# Exercise: setting the surface energy of NbIrSi (Pnma) by changing the thickness of a film with (001) faces

Using PBEsol in Quantum ESPRESSO, we search for the thickness of a film with (001) faces at which the surface energy of NbIrSi (Pnma) equals 2.80 J/m² within 0.02 J/m². You can only run the calculation at the following settings: 3.6, 7.3, 10.9 and 14.5 Å.

We start at 7.3 Å and get 3.07 J/m². The value lies above the target, and one run alone does not show the direction. So we also calculate at 14.5 Å and get 3.15 J/m². This step took us further from the target, so we go to the other side, to 3.6 Å, and get 2.80 J/m². That meets the target of 2.80 J/m² within the tolerance, and the search ends.